Crystals that contain aluminium with a given effective electron mass

Which of 12 crystals that contain aluminium has an effective electron mass of 0.051 mₑ, within 0.010 mₑ? The effective electron mass is calculated for one candidate at a time with LDA in CP2K. Earlier calculations provide the minimum direct gap for every candidate, as shown below.

| candidate | minimum direct gap (eV) |
|---|---|
| Al4GeO8 (C2/m) | 4.2 |
| AlGa2In2As5 (Cm) | 0.3 |
| Al5Ga3As8 (P3m1) | 0.9 |
| Al5GaP6 (P3m1) | 2.1 |
| CaAlAsO (P6_3mc) | 2.5 |
| Al2BP3 (P3m1) | 1.4 |
| Al2Ge2O7 (C2/c) | 3.9 |
| Al5SbAs2P2 (Imm2) | 1.0 |
| AlGa2N3 (I-4m2) | 2.6 |
| Al2Ga3As5 (R3m) | 0.8 |
| YAlN2 (R-3m) | 1.9 |
| MgAlGa3CdSe8 (R3m) | 0.6 |

Candidates are selected according to a trend among crystals that contain aluminium: earlier results show that a larger minimum direct gap mostly goes with a larger effective electron mass. Al2Ge2O7 is taken first and gives 0.394 mₑ. To lower the result, Al2Ga3As5, with a smaller minimum direct gap of 0.8 eV, is calculated next: 0.056 mₑ. It is thus the crystal sought, found after two runs.